### Searching among crystals of space group P-4m2 that contain nitrogen for a crystal with a prescribed minimum optical phonon frequency

We search 8 crystals of space group P-4m2 that contain nitrogen for a crystal with a minimum optical phonon frequency of 213 cm⁻¹, accepting deviations up to 9 cm⁻¹. Each candidate is calculated separately with r2SCAN in the unnamed code. Values of the volume per atom from earlier calculations are available for all candidates and are listed below.

| candidate | volume per atom (Å³) |
|---|---|
| Al2PN | 14.8 |
| B2PN | 8.7 |
| Ga4P3N | 17.7 |
| In2SbN | 24.0 |
| B2AsN | 9.5 |
| In2PN | 20.2 |
| InAlN2 | 12.8 |
| Ga2AsN | 16.4 |

Earlier results for crystals of space group P-4m2 that contain nitrogen show that those with a larger volume per atom mostly have a lower minimum optical phonon frequency, and this guides the choice of the next candidate. For In2SbN, with which the search opens, the result is 59 cm⁻¹. The result is below the target, so we continue with Ga4P3N, a candidate with a smaller volume per atom (17.7 Å³), and obtain 90 cm⁻¹. To raise the value toward the target, a crystal with a smaller volume per atom is chosen next: InAlN2, at 12.8 Å³, which gives 210 cm⁻¹. This crystal thus meets the target within the tolerance, which concludes the search after three runs.